We have 12 crystals that contain magnesium and want one with an effective electron mass of 0.412 mₑ, allowing 0.010 mₑ. Calculations with LDA in VASP 6.6.1 are made for one candidate at a time. Before these calculations, the structures were relaxed with a different method, r2SCAN. For each candidate, the table lists the minimum direct gap from earlier calculations.

| candidate | structure | minimum direct gap (eV) |
|---|---|---|
| Mg4SiGeO8 | P3m1 | 4.0 |
| MgZn4O5 | I-4m2 | 1.0 |
| MgCd2HgSe4 | Cm | 0.4 |
| Mg2TaAlO6 | Fm-3m | 1.6 |
| MgHfO3 | R-3 | 4.9 |
| CaMg2ZnCd2Se6 | Cm | 1.3 |
| MgZn2Te2Se | Cm | 0.8 |
| MgInAsSe | R3m | 0.4 |
| MgCd7Se8 | P3m1 | 0.5 |
| Mg8Te7Se | Pmm2 | 2.0 |
| CaMg2ZnCd2S6 | Cm | 1.9 |
| Mg2SiGeO6 | R3 | 5.0 |

Earlier results for crystals that contain magnesium show that those with a larger minimum direct gap mostly have a larger effective electron mass. We use this to guide the choice. First we calculate MgInAsSe and find 0.047 mₑ. This is too low, so we turn to a crystal with a larger minimum direct gap: Mg2TaAlO6, whose minimum direct gap is 1.6 eV. It gives 0.309 mₑ. By a straight-line estimate, we want a minimum direct gap of about 2.1 eV. The remaining candidate closest to this is Mg8Te7Se, at 2.0 eV, and it gives 0.175 mₑ. The result for Mg8Te7Se moved away from the target, against the rule of thumb, so the minimum direct gap is not all that counts. We continue the search. Since we are below the target, we choose a crystal with a larger minimum direct gap. Mg4SiGeO8, at 4.0 eV, gives 0.418 mₑ. That is close enough to the target of 0.412 mₑ, so this crystal is our answer.